This search goes through 9 indium-doped crystals looking for a substitution energy of 1.6 eV within 0.2 eV. The substitution energy of each candidate comes from a separate optB88-vdW calculation in CP2K 2026.2.

Earlier calculations give the change in volume per atom of all candidates, collected in the following table.

| candidate | crystal structure | defect | change in volume (%) |
|---|---|---|---|
| Si9GeC2 | Cm | In-doped, cell of 24 atoms | 2.398 |
| Si3Pb | P-4m2 | In-doped, cell of 32 atoms | -0.609 |
| PtSnSe4 | P2/m | In-doped, cell of 24 atoms | -2.267 |
| HfWTe3S | P3m1 | In-doped, cell of 24 atoms | 1.019 |
| Hf2SeS3 | P3m1 | In-doped, cell of 24 atoms | 0.062 |
| TiS2 | I4_1/amd | In-doped, cell of 24 atoms | 3.501 |
| BaAu2SnS4 | C222_1 | In-doped, cell of 32 atoms | -1.432 |
| Nb2WMoS8 | Pmm2 | In-doped, cell of 24 atoms | 2.604 |
| NbWTe2S2 | P-6m2 | In-doped, cell of 24 atoms | 4.146 |

For indium-doped crystals, earlier calculations suggest that change in volume per atom and substitution energy tend to rise together. The choice of the next candidate follows this trend. First up is In-doped NbWTe2S2. The calculation gives a substitution energy of 2.8 eV. We need to come down, so we try In-doped Si9GeC2, whose change in volume per atom of 2.398 % is smaller. The calculation gives 1.7 eV. That matches 1.6 eV within the tolerance, so this crystal is the one, found after two runs.